Which of the crystals of space group P6_3/mmc comes closest to a target mean nearest-neighbour distance?

Calculations with PBEsol in Quantum ESPRESSO, one candidate at a time, are used to find which of 13 crystals of space group P6_3/mmc has a mean nearest-neighbour distance of 3.2290 Å, within 0.0500 Å. We already know the mean atomic mass of all candidates:

```
candidate  mean atomic mass (u)
K3P                          37
ScTaC2                       62
Au2Sn                       171
MnCoGe                       62
CsMgCl3                      53
NaGaO2                       31
LiTaTe2                     111
HgSn3                       139
Nb2SiAs                      72
GaCuO2                       41
ScTaP2                       72
KLiS2                        28
CrMo2N                       64
```

For crystals of space group P6_3/mmc, earlier results suggest that the mean nearest-neighbour distance tends to be larger when the mean atomic mass is higher. We let this guide the search.

1. A calculation for ScTaP2 comes first and yields 2.5353 Å.
2. We are below the target, so we move to HgSn3, with a higher mean atomic mass of 139 u. Its result is 3.2627 Å.

Since this crystal meets the target, the search is finished after two runs.